**Searching crystals of two elements for a given effective electron mass**

Goal: find, among 14 crystals of two elements, a crystal with an effective electron mass of 0.322 mₑ, within 0.020 mₑ. We run rSCAN in GPAW 26.7.0 on one candidate at a time.

The table below collects the band gap of the candidates, as found in earlier calculations.

\begin{tabular}{lr}
\hline
candidate & band gap (eV) \\
\hline
AlAs (zinc blende) & 1.796 \\
ZnS (zinc blende) & 2.720 \\
Mg3As2 (Pn-3m) & 1.180 \\
CdSe (wurtzite) & 1.055 \\
InP (wurtzite) & 1.079 \\
MgS2 (Pa-3) & 2.773 \\
GaAs (zinc blende) & 0.917 \\
KH (rock salt) & 3.820 \\
GaP (zinc blende) & 1.909 \\
ZnSe (zinc blende) & 1.883 \\
CsF (rock salt) & 6.086 \\
Rb2S (antifluorite) & 2.307 \\
NaCl (rock salt) & 5.934 \\
BaTe (rock salt) & 1.916 \\
\hline
\end{tabular}

Looking at earlier results for crystals of two elements, we see that a larger band gap usually comes with a larger effective electron mass. That tells us where to look.

The first candidate is KH, which gives 0.521 mₑ. The value being too high, the search turns to Rb2S, which has a smaller band gap (2.307 eV). Its calculated value is 0.353 mₑ. A straight line through the last two results puts the target at a band gap of about 2.028 eV. The closest remaining candidate is BaTe, at 1.916 eV, and it gives 0.371 mₑ. So BaTe took us further from the target, even though band gap said otherwise. Band gap is only a rough guide, and the search continues. Since the result is above the target, we pick AlAs with its smaller band gap of 1.796 eV. That gives 0.313 mₑ. So this is the crystal we were looking for.